### Strain along [001] under uniaxial stress needed to reach a target minimum direct gap in TaAlO4 (Cmc2_1)

We look for the strain along [001] under uniaxial stress at which the minimum direct gap of TaAlO4 (Cmc2_1) equals 3.130 eV, allowing a tolerance of 0.030 eV. The answer comes from calculations with PBE in the unnamed code. The runs were limited to -3, -1.5, 0, +1.5 and +3 %, and any answer has to be chosen from among these settings.

At 0 %, the starting point, the result is 3.464 eV. This is too high, and with only one run it is not yet clear which way to go. A second run is therefore made at +3 %, giving 3.703 eV. From the last two runs, a linear estimate places the target at roughly -4.2 %. The next run is at -3 %, the closest available setting, and yields 3.149 eV. That result is close enough to the target of 3.130 eV, and no further runs are needed.

All runs discussed so far are collected in the following table, in the order they were made.

```
strain (%),minimum direct gap (eV)
0,3.464
3,3.703
-3,3.149
```